Search among crystals of space group R3m for a crystal with a set minimum direct gap

Among 10 crystals of space group R3m, a crystal with a minimum direct gap of 3.757 eV, within 0.100 eV, is sought. Candidates are calculated one after the other with HSE06 in VASP. Relaxation of the crystal structures was carried out earlier with r2SCAN.

The following table gives the mean atomic mass, already known, for each candidate.

```
candidate  mean atomic mass (u)
Tl3AsO3                     105
HgCdTe2                     142
GaSiP                        43
AlSiP                        29
Al5B2As7                     49
KNaNb2O6                     34
Al2Ga3Sb5                    87
AlHgAsSe                     95
Ga2O3                        37
InSiP                        58
```

The selection is guided by a trend seen in earlier results for crystals of space group R3m: where the mean atomic mass is higher, the minimum direct gap is mostly smaller.

A first calculation was made for HgCdTe2, giving 0.489 eV.

Since the result was too low, Ga2O3 was chosen next for its lower mean atomic mass of 37 u. A value of 3.723 eV was obtained.

This crystal is therefore taken to be the one sought, and the search is concluded after two runs.